## The bulk modulus across crystals of space group P31m that contain nitrogen and how to hit a target

This section looks for a crystal among 11 crystals of space group P31m that contain nitrogen whose bulk modulus is 96.3 GPa, give or take 6.0 GPa. Candidates are calculated one by one with MACE-MPA-0 in MACE 0.3.16. For reference, the following table lists the volume per atom of each candidate, taken from earlier calculations.

| candidate | volume per atom (Å³) |
|---|---|
| Hf3WMo2C3N3 | 11.3 |
| Mg3Si2GeP3N3 | 15.8 |
| Al5GaN6 | 10.8 |
| Al2Ga3InP3N3 | 16.0 |
| Ga6P5N | 19.1 |
| Al3Ga2InN6 | 11.8 |
| Al6As3P2N | 19.7 |
| ZrAlN | 13.4 |
| Hf3W2MoC3N3 | 11.3 |
| Al6As3PN2 | 17.6 |
| In6Sb5N | 31.4 |

Among crystals of space group P31m that contain nitrogen, earlier results indicate that the volume per atom and the bulk modulus tend to move in opposite directions. This is used to guide the choice.

Starting with ZrAlN, the calculation gives 155.6 GPa. With the result above the target, we try Ga6P5N, whose volume per atom of 19.1 Å³ is larger. Its result is 74.7 GPa. A linear estimate through the two most recent results gives a volume per atom of about 17.6 Å³. Of the candidates still available, Al6As3PN2 lies nearest at 17.6 Å³, and its result is 95.1 GPa. That makes it the crystal the search was after, and it ends after three runs.